I look for the share of As replaced by P at which the volume per atom of GaAs (zinc blende) comes to 22.191 Å³, within 0.100 Å³, using PBE in VASP 6.6.1. Runs were possible only at 0, 25, 50, 75 and 100 %, so the answer is limited to these settings.

Starting at 25 %, I get 22.973 Å³. The value is too high. With only one run the direction is unknown, so I try 0 % next, which gives 23.736 Å³. A straight line through the last two runs reaches the target at about 51 %. The nearest available setting is 50 %, which gives 22.232 Å³. This result is within the tolerance, which ends the search after three runs.